Using VASP 6.6.1 with PBE, we search for the pressure at which Ag2I3 (R-3c) reaches a density of states near the Fermi level of 0.956 states/eV per atom, within 0.020 states/eV per atom. Calculations are available only at the following settings: 0, 2, 4 and 8 GPa.

At 2 GPa, the first calculation gives 1.035 states/eV per atom. Too high, then. One result alone does not show the direction, so the next run is at 8 GPa. The result is 0.796 states/eV per atom. From a straight line through the two most recent results, the target lies at about 4.0 GPa. So the next run is at 4 GPa, the nearest available setting. It gives 0.952 states/eV per atom. The search therefore ends after three runs, since the result is within the tolerance.